Using LDA in Quantum ESPRESSO, we calculate the density of 15 crystals that contain nitrogen one by one until one comes within 0.200 g/cm³ of 6.926 g/cm³.

The table below gives the mean atomic mass of each candidate, which is known beforehand.

| candidate | structure | mean atomic mass (u) |
|---|---|---|
| Mn3ZnN | Pm-3m | 48.8 |
| NbN | wurtzite | 53.5 |
| Mo2N | R-3m | 68.6 |
| Hf4Al2CN | P-3m1 | 99.2 |
| InN | WC type | 64.4 |
| CdSiN2 | R3m | 42.1 |
| MgSnN2 | R3m | 42.8 |
| Hf2Mo2C3N | R3m | 74.9 |
| ZrVN2 | R-3m | 42.5 |
| GaAlN2 | I-42d | 31.2 |
| Zr2Hf2C3N | R3m | 73.7 |
| HfSi5N8 | I-4 | 30.8 |
| ScInN2 | R-3m | 46.9 |
| AlGa4InN6 | Cm | 42.1 |
| GaIn2N3 | P-3m1 | 56.9 |

For crystals that contain nitrogen, earlier results suggest that the mean atomic mass and the density tend to rise together: a higher mean atomic mass mostly means a higher density. That guides which candidate to try.

The first candidate is Mn3ZnN, and its density comes out as 8.081 g/cm³.

To bring the value down, we choose a crystal with a lower mean atomic mass, namely CdSiN2 (42.1 u). The result is 5.959 g/cm³.

A straight line through the last two results puts the target at a mean atomic mass of about 45.2 u. Of the candidates left, ScInN2 comes nearest (46.9 u), and it gives 6.768 g/cm³.

This is close enough to the target of 6.926 g/cm³, so the search ends with this crystal after three runs.